## Target volume per atom for KCdI3 (cubic perovskite): a scan over pressure

We seek the pressure for which the volume per atom of KCdI3 (cubic perovskite) equals 39.166 Å³ within 0.400 Å³. The calculations are done with r2SCAN using VASP 6.6.1. Only the settings 0, 2, 4, 6 and 8 GPa were available for the runs.

The first run, at 0 GPa, gives 41.949 Å³. The result so far is too high. It is known that pressure lowers the volume per atom. The next run therefore uses 2 GPa. It gives 38.896 Å³. The result falls within the tolerance. In total, the search took two runs.